The in-plane stress of ZnAgPt2 (Pmmm) should come to 2.3 GPa, within 0.4 GPa. Calculations in UPET with PET-MAD-S 1.6 show at which biaxial strain in the (100) plane this happens. Runs are possible only at -2, -1, +1 and +2 %.

The first try uses -2 % and yields -4.1 GPa. The value so far is too low. Since more stretching needs more tensile stress, the next run uses +1 %. It gives 2.3 GPa. With this result inside the tolerance, the search ends. It takes two runs in all.